**Picking out one of the crystals of three elements by its formation energy**

We are looking for a crystal among 12 crystals of three elements whose formation energy is -2.53 eV/atom to within 0.06 eV/atom. The formation energy is calculated for one candidate after another, using PBEsol in Quantum ESPRESSO. The table below lists the mean nearest-neighbour distance for each candidate, taken from earlier calculations.

\begin{tabular}{lrr}
\hline
candidate & structure & mean nearest-neighbour distance (Å) \\
\hline
TaNb2Ru9 & P-3m1 & 2.7214 \\
Au3AsS4 & I-42m & 2.3750 \\
NbV3N4 & Pm-3m & 2.0848 \\
LiAu2F4 & spinel & 2.0168 \\
CdAl2O4 & spinel & 1.9684 \\
BaLaAg4 & F-43m & 3.0746 \\
Zr5C2N3 & I4/mmm & 2.2752 \\
VSnH & P-6m2 & 2.1666 \\
AlCoCu2 & P3m1 & 2.4719 \\
Hg6Te5Se & P-3m1 & 2.9604 \\
Al2BP3 & C222\_1 & 2.1223 \\
NbAlCo2 & P4/mmm & 2.4944 \\
\hline
\end{tabular}

For crystals of three elements, earlier results show that the mean nearest-neighbour distance and the formation energy mostly rise together, so that a larger mean nearest-neighbour distance goes with a higher formation energy. We used this trend to pick the next candidate. The first candidate is LiAu2F4, and its formation energy comes out as -1.03 eV/atom. The result is above the target. Following the rule of thumb, we turn to a smaller mean nearest-neighbour distance and try CdAl2O4 (1.9684 Å), which gives -2.51 eV/atom. So this is the crystal that was sought, and the search ends at this point.